Task: find the biaxial strain in the (001) plane that brings the density of CrO3 (Ama2) to 2.889 g/cm³. The result may deviate by 0.009 g/cm³. We compute with PBE+D3(BJ) in the unnamed code. The available settings are -3.6, -2.4, -1.2 and 0 %. No others can be used.

The first run is at 0 %. It gives 2.820 g/cm³. The value so far is too low. We know that stretching a crystal usually lowers its density. The next setting is therefore -2.4 %. It gives 2.909 g/cm³. The target lies between the results at -2.4 % and 0 %. So the next run is at -1.2 %, between them. It gives 2.865 g/cm³. The target 2.889 g/cm³ lies between the results for -2.4 % and -1.2 %. No setting exists between these two. Neither result is within the tolerance. The best available is -2.4 %, giving 2.909 g/cm³. A line through both results meets the target at roughly -1.9 %.